# Setting the band gap of BN (P-6m2) by variation of share of B replaced by Ga

The share of B replaced by Ga giving a band gap of 2.84 eV ± 0.20 eV for BN (P-6m2) is sought. Runs are made with rev-vdW-DF2 in VASP. No settings other than 0, 16.7, 50, 83.3 and 100 % can be run.

A first run at 16.7 % gives 3.42 eV.

This is too high. The direction is not known from one run, so a second run is made at 83.3 %. It gives 1.72 eV.

By a straight line through the two latest results, the target lies at about 39 %. The run at 50 %, nearest to it, gives 2.71 eV.

This falls within the tolerance, so no further settings were tried.